For YOs2 (P6_3/mmc), which biaxial strain in the (0001) plane gives a density of states near the Fermi level of 0.71 states/eV per atom? A result within 0.01 states/eV per atom counts. We find out with LDA in FLEUR MaX-R8.1. Before these calculations, the structures had been relaxed with r2SCAN. Keep the available settings in mind. They are -4.5, -3, -1.5 and 0 %, and nothing in between.

First run: at 0 %, we get 0.93 states/eV per atom. The first run sat at one end of the settings, and the value was too high. There is nowhere to go but the other way. So the next run uses -3 %, which gives 0.76 states/eV per atom.

Draw a straight line through the last two results. It hits the target near -3.9 %. We run at -4.5 %, the closest setting we have, and get 0.71 states/eV per atom. That falls within the tolerance. We are done after three runs.